## Adjusting the volume per atom of AlAgSe2 (I-42d) by varying the strain along [001] under uniaxial stress

Here the aim is to adjust the strain along [001] under uniaxial stress until the volume per atom of AlAgSe2 (I-42d) comes within 0.01 Å³ of 24.76 Å³. Each run is a calculation with HSE06 in VASP 6.6.1. In the present case, a calculation can be run at -1, -0.5, 0, +0.5 and +1 % only.

A first calculation is made at 0 %. The result is 24.74 Å³. Our result is too low, and we use what is known to decide the next step. As stretching a crystal usually gives it more volume, the appropriate setting is +1 %. With it we obtain 24.79 Å³. The last two runs define a straight line, which crosses the target at approximately +0.40 %. At the nearest available setting, +0.5 %, we obtain 24.76 Å³. This is within the tolerance of the target, so the search ends here after three runs.